I wanted to find the biaxial strain in the (11-20) plane at which SiO2 (P6_422) has a mean nearest-neighbour distance of 1.606 Å, give or take 0.001 Å, and used PBEsol in the unnamed code to get there. My runs are limited to -3.6, -2.4, -1.2 and 0 %, with nothing in between.

First I tried 0 %. That gives 1.615 Å. The current value is too high. I went to −2.4 % because stretching a crystal usually moves its atoms apart, and that run returned 1.606 Å. That meets the target within the tolerance, after two runs.